At which biaxial strain in its plane does CdCl2 (single layer) attain a film height of 2.92 Å, within 0.01 Å? r2SCAN calculations in GPAW address this. Within this study, simulations are restricted to -1, 0, +1 and +2 %.

We start at 0 % and obtain 2.88 Å. Below target after one run, the search continues at +2 %, with a result of 2.80 Å. A straight line through the last two runs reaches the target near −1.0 %. The nearest available setting, −1 %, gives 2.92 Å. The result agrees with the target of 2.92 Å within the tolerance, and the search is complete.